A crystal with an isotopically pure lattice thermal conductivity at 300 K of 26.89 W/(m K) within 1.00 W/(m K) is sought among 8 crystals that contain oxygen. The calculations, performed one candidate at a time, employ PBEsol in the unnamed code. Previously calculated values of the transverse speed of sound are available for all candidates and are reported in the table that follows.

| candidate | transverse speed of sound (km/s) |
|---|---|
| GeO2 (Pbcn) | 4.610 |
| GeSn3O8 (C2/m) | 3.780 |
| MgO (rock salt) | 5.925 |
| AlInO3 (R32) | 3.876 |
| Ba2Nb2O7 (C2/m) | 1.891 |
| ZrHf3O8 (P2/m) | 3.479 |
| Sr2Nb2O7 (C2/m) | 2.400 |
| ScTaO4 (P2/c) | 3.270 |

Within crystals that contain oxygen, a higher transverse speed of sound has mostly been found together with a higher isotopically pure lattice thermal conductivity at 300 K in previous results, and this observation informs which candidate is examined next.

The first candidate is ScTaO4, with a calculated isotopically pure lattice thermal conductivity at 300 K of 8.43 W/(m K). The value lies below the target. The next candidate, AlInO3, has a higher transverse speed of sound of 3.876 km/s and gives 8.42 W/(m K). For AlInO3, the value departed from the target against expectation, so the transverse speed of sound alone does not determine the outcome. The search proceeds nonetheless. With the result too low, GeO2 is selected for its higher transverse speed of sound (4.610 km/s). Its calculated value is 26.85 W/(m K). Its result meets the target of 26.89 W/(m K), so this is the crystal that was looked for.